Among 11 crystals of space group P-4m2, we searched for one with an elastic constant C44 of 21.25 GPa, within 2.00 GPa, calculating the elastic constant C44 with PBEsol in VASP 6.6.1 for one candidate at a time. The mean nearest-neighbour distance of each candidate, known from earlier calculations, is listed below.

| candidate | mean nearest-neighbour distance (Å) |
|---|---|
| LiAgPbN2 | 2.2532 |
| Cd4Se3S | 2.5988 |
| ScInN2 | 2.1104 |
| LiAgSnN2 | 2.1578 |
| TlCuS2 | 2.3554 |
| Ge3Pb | 2.5554 |
| MgZnCd2O4 | 2.0369 |
| GeSiC2 | 1.9148 |
| LiAgGeN2 | 2.0157 |
| Ga3CuP2S2 | 2.3110 |
| InAgSe2 | 2.6027 |

Candidates were chosen according to earlier findings for crystals of space group P-4m2, in which a larger mean nearest-neighbour distance mostly accompanied a lower elastic constant C44.

The search started with ScInN2 and obtained 60.90 GPa.

As the result was too high, Ga3CuP2S2 followed, with a larger mean nearest-neighbour distance of 2.3110 Å. It gave 56.06 GPa.

This result was too high, so a crystal with a larger mean nearest-neighbour distance was taken next: Ge3Pb, with 2.5554 Å, gave 37.11 GPa.

To lower the result, we selected InAgSe2, whose mean nearest-neighbour distance of 2.6027 Å was larger, and obtained 20.48 GPa.

This crystal was accordingly the one sought, and no further candidates were examined after four runs.